## A maximum zone-centre phonon frequency without LO shift to order: choosing from crystals that contain phosphorus

Which of 13 crystals that contain phosphorus has a maximum zone-centre phonon frequency without LO shift of 338.80 cm⁻¹, within 10.00 cm⁻¹? I calculated the maximum zone-centre phonon frequency without LO shift with MACE-MPA-0 in MACE, one candidate at a time. Here is the mean nearest-neighbour distance of each candidate, as found in earlier calculations.

| candidate | structure | mean nearest-neighbour distance (Å) |
|---|---|---|
| B3PN2 | Imm2 | 1.68 |
| NiSi3P4 | I-42m | 2.20 |
| PtP2 | C2/c | 2.26 |
| B4Sb3P | P-43m | 2.12 |
| Zn4P2S | P4/mmm | 2.47 |
| La2P | I4/mmm | 3.05 |
| Al3Ga2InP6 | Pm | 2.39 |
| Mg3Si2GeP6 | P31m | 2.31 |
| V2MnCoP2 | R3m | 2.32 |
| Ca3Cu3SbAsP | P-6 | 2.75 |
| In5AsP3N | R3m | 2.47 |
| GaIn3P4 | Amm2 | 2.49 |
| Al4In3As3P4 | R3m | 2.47 |

Earlier results offer a useful hint for crystals that contain phosphorus. Those with a larger mean nearest-neighbour distance mostly have a lower maximum zone-centre phonon frequency without LO shift, so I chose with that in mind.

I started with In5AsP3N, which gives 510.88 cm⁻¹.

The value is too high, so the next candidate has a larger mean nearest-neighbour distance: La2P, at 3.05 Å, giving 222.12 cm⁻¹.

Fitting a straight line to the last two results suggests a mean nearest-neighbour distance of about 2.82 Å. The nearest remaining candidate, Ca3Cu3SbAsP with 2.75 Å, gives 254.34 cm⁻¹.

That is too low, so next comes a crystal with a smaller mean nearest-neighbour distance: GaIn3P4, with 2.49 Å. It gives 332.92 cm⁻¹.

With this, the search is over: this crystal is the one I was after.